The aim was to find, among 12 crystals that contain lithium, one whose minimum direct gap is 0.72 eV to within 0.10 eV, calculating candidates one after another with PBEsol in the unnamed code.

The formation energy of every candidate is available from earlier calculations and is collected here.

```json
[
  {"candidate": "Li2GaInS4 (I-4)", "formation energy (eV/atom)": -1.002},
  {"candidate": "KLiNb2O6 (R3m)", "formation energy (eV/atom)": -2.564},
  {"candidate": "LiTa2AgSe6 (R3)", "formation energy (eV/atom)": -0.570},
  {"candidate": "LiNbO3 (R-3)", "formation energy (eV/atom)": -2.606},
  {"candidate": "Li2WSnO6 (P4/m)", "formation energy (eV/atom)": -1.962},
  {"candidate": "Li2WSiO6 (P4/m)", "formation energy (eV/atom)": -2.272},
  {"candidate": "Na2LiCuS2 (P-6m2)", "formation energy (eV/atom)": -0.918},
  {"candidate": "NaLiGa2Se4 (C222_1)", "formation energy (eV/atom)": -0.808},
  {"candidate": "LiScCo4Se8 (F-43m)", "formation energy (eV/atom)": -0.563},
  {"candidate": "Li2SO4 (P2_1/c)", "formation energy (eV/atom)": -1.987},
  {"candidate": "LiAlTe2 (I-42d)", "formation energy (eV/atom)": -0.668},
  {"candidate": "LiBiPCl (Pmn2_1)", "formation energy (eV/atom)": -0.812}
]
```

The choice is guided by earlier results for crystals that contain lithium, in which a higher formation energy mostly came with a smaller minimum direct gap.

1. A first calculation for Li2WSiO6 yields a minimum direct gap of 2.32 eV.
2. The value is above the target, and the next candidate therefore has a higher formation energy. For Li2GaInS4, with -1.002 eV/atom, the result is 2.53 eV.
3. The outcome for Li2GaInS4 runs against the rule of thumb, showing that the formation energy does not account for everything. The search continued. Since the result is too high, we chose LiScCo4Se8, whose formation energy is higher at -0.563 eV/atom, and obtained 0.55 eV.
4. A straight line through the last two results puts the target at a formation energy of about -0.601 eV/atom. Of the remaining candidates, LiTa2AgSe6 (-0.570 eV/atom) comes nearest, and it gives 0.70 eV.

This is within the tolerance, so the crystal sought has been found after four runs.